Biaxial strain in the (0001) plane as a control on the in-plane stress of In8P3N5 (P3m1)

We want the in-plane stress of In8P3N5 (P3m1) at 2.144 GPa, within 0.400 GPa. Calculations with PET-OMat-S+D3(BJ) in UPET 0.3.1 tell us which biaxial strain in the (0001) plane achieves this. Runs are available at -3, -1.5, +1.5 and +3 % and at no other setting, so the answer must be one of these.

A first calculation at +3 % gives 3.889 GPa. The last value is too high, and more stretching needs more tensile stress. So we step to −1.5 %, where the calculation returns −2.256 GPa. If we draw a straight line through the last two results, it hits the target near +1.7 %. At +1.5 %, the nearest setting, we obtain 2.094 GPa. The result matches 2.144 GPa within the tolerance, which ends the search.